### Dependence of the strain normal to the plane of KLaTi2O6 (Amm2) on the biaxial strain in the (001) plane

At what biaxial strain in the (001) plane does the strain normal to the plane of KLaTi2O6 (Amm2) come to -1.3 %, within 0.1 %? To find out, calculations were run with PBEsol in Quantum ESPRESSO. Calculations are available only at the settings -2, -1, +1 and +2 %.

A first calculation at -1 % gives a value of 0.7 %.
The value so far is too high. Since a crystal that is stretched in a plane usually gets thinner across it, the next run used +2 %, which gave -1.2 %.
The result falls within the tolerance, which ends the search after two runs.